This section searches 14 films that contain sulfur for an electron affinity of 3.2 eV within 0.1 eV, calculating one candidate after another with PBEsol+D3(BJ) in GPAW 26.7.0. The geometries were taken from a prior relaxation with PBE.

Values of band gap for the candidates, from earlier calculations:

```
candidate         crystal structure                    film  band gap (eV)
CdHgTeS(11-20)                 P3m1                   8.9 Å          1.066
Cd2SeS(11-20)                  P3m1                   8.6 Å          1.612
Si2SO3(100)                       –   8 Å, S at the surface          0.587
BaSeS(010)                       Cc                   9.8 Å          1.226
Hg3TeS2(110)                      –   7 Å, S at the surface          0.356
Zn2CdS3(100)                  I-4m2                   3.9 Å          2.515
Cd5Te3S2(110)                     –  12 Å, S at the surface          0.812
Zn2SeS(11-20)                  P3m1                   7.9 Å          2.221
MgZnSeS(11-20)                 P3m1                   4.1 Å          3.184
ZnCdSeS(11-20)                 P3m1                   4.1 Å          2.463
ZnHg2SeS2(11-20)               P3m1                   8.3 Å          0.986
SiS2(110)                     I-42d                  14.0 Å          2.439
Cd3TeSeS(100)                  Imm2                   8.9 Å          1.165
Cd3Te2S(10-10)                    –  12 Å, S at the surface          0.888
```

Rule from earlier results, limited to films that contain sulfur: a larger band gap mostly goes with a smaller electron affinity. This rule guides the choice.

Zn2SeS(11-20) is calculated first. Its electron affinity is 3.8 eV. The value is above the target, which calls for a larger band gap. MgZnSeS(11-20), at 3.184 eV, gives 3.2 eV. This crystal is the one sought, and the search ends after two runs.